## Controlling the mean nearest-neighbour distance of Ge3C2 (Imm2) with the share of Ge replaced by Si

Using VASP with r2SCAN, we search for the share of Ge replaced by Si at which the mean nearest-neighbour distance of Ge3C2 (Imm2) equals 1.9425 Å to within 0.0020 Å. Keep in mind that runs are possible at 0, 16.7, 66.7, 83.3 and 100 % and at no other settings.

At 100 %, the first calculation yields 1.9387 Å. Since the first run sat at an extreme setting and gave too low a value, only one direction is left to search. The next run used 66.7 %. It gave 1.9489 Å. If we draw a straight line through the last two results, it meets the target near 88 %. We therefore run at 83.3 %, the closest available setting, and obtain 1.9427 Å. That lies close enough to the target of 1.9425 Å, and the search is complete after three runs.